# A crystal with a chosen maximum zone-centre phonon frequency without LO shift, picked from crystals that contain aluminium

Question: which of 10 crystals that contain aluminium has a maximum zone-centre phonon frequency without LO shift of 857.65 cm⁻¹, within 10.00 cm⁻¹? The maximum zone-centre phonon frequency without LO shift is calculated with PET-MAD-S 1.6 in UPET, one candidate at a time.

Mean nearest-neighbour distance for each candidate, from earlier calculations:

| candidate | structure | mean nearest-neighbour distance (Å) |
|---|---|---|
| Al2W2BC | Amm2 | 2.1519 |
| AlGaCu2Te4 | I-4 | 2.5947 |
| AlGa3As4N8 | P-4 | 1.9034 |
| AlAgSeS | R3m | 2.3210 |
| AlGa4N5 | R-3m | 2.0840 |
| Al5In3P8 | P3m1 | 2.4119 |
| Nb6AlSiC4 | P-6m2 | 2.2934 |
| ZrTaAl2 | P3m1 | 2.8529 |
| Al7Tl | R-3m | 2.8208 |
| Y2ScAlN4 | P2/m | 2.2558 |

For crystals that contain aluminium, earlier results indicate that the maximum zone-centre phonon frequency without LO shift is mostly lower where the mean nearest-neighbour distance is larger. The search uses this to decide which candidate to try.

Run 1 is Y2ScAlN4. Its maximum zone-centre phonon frequency without LO shift comes out as 652.56 cm⁻¹. Below the target. A smaller mean nearest-neighbour distance is needed, so AlGa3As4N8 comes next, with 1.9034 Å. Its result is 855.32 cm⁻¹. This crystal meets the target. Done.